I search for the pressure that brings the density of ZnAu (CsCl type) to 15.2 g/cm³ ± 0.1 g/cm³, calculating with PBEsol in Quantum ESPRESSO 7.5. Runs are available at 0, 5, 10 and 15 GPa and at no other settings.

At 5 GPa, the result is 14.7 g/cm³. The value so far is too low. Since pressure raises the density, I moved to 15 GPa, which gives 15.5 g/cm³.

A straight line through the last two runs reaches the target at about 11.2 GPa. The nearest available setting is 10 GPa, which gives 15.1 g/cm³. The value is close enough to 15.2 g/cm³, so I end the search after three runs.